A crystal with a band gap of 1.0 eV within 0.1 eV is sought among 11 sheets that contain gallium. The calculations, performed one candidate at a time, employ r2SCAN+D3(BJ) in the unnamed code.

The mean nearest-neighbour distance of each candidate, known from earlier calculations, is listed below.

| candidate | form | mean nearest-neighbour distance (Å) |
|---|---|---|
| GaInTeSe | 3 layers | 2.6327 |
| GaIn5Se6 | 2 layers | 2.5929 |
| Ga3In3Te4Se2 | 2 layers | 2.6112 |
| GaIn2Se3 | 2 layers | 2.5121 |
| Ga2TeSe | single layer | 2.4969 |
| GaIn3Se3S | 2 layers | 2.5217 |
| Ga2SnI6 | 2 layers | 2.6293 |
| Ga4In2SeS5 | 2 layers | 2.3894 |
| Ga2AsI | single layer | 2.5281 |
| GaS | 4 layers | 2.3262 |
| Ga4Se3S | 4 layers | 2.4058 |

The choice of the next candidate is informed by earlier results for sheets that contain gallium, in which the band gap tends to be smaller where the mean nearest-neighbour distance is larger.

1. For the first candidate, Ga3In3Te4Se2, the calculation yields 1.3 eV.
2. The result being too high, the search proceeds to GaInTeSe, whose mean nearest-neighbour distance of 2.6327 Å is larger. It returns 1.0 eV.

This crystal is therefore the one sought, and the search ends after two runs.